Our target is a density of 8.301 g/cm³ for NbGe2 (I4/mmm), with a tolerance of 0.020 g/cm³. The setting we vary is the biaxial strain in the (001) plane, and each run uses r2SCAN+D3(BJ)-ATM+SOC in the unnamed plane-wave code. Calculations are available only at the following settings: -1.5, -0.75, 0, +0.75 and +1.5 %.

At +0.75 %, the first calculation gives 8.104 g/cm³. So far the result is too low, and stretching a crystal usually lowers its density. The search therefore moves to -0.75 %, on the side that corrects this, and obtains 8.297 g/cm³. Since this is close enough to 8.301 g/cm³, within the tolerance, no further runs are needed. The search took two runs in total.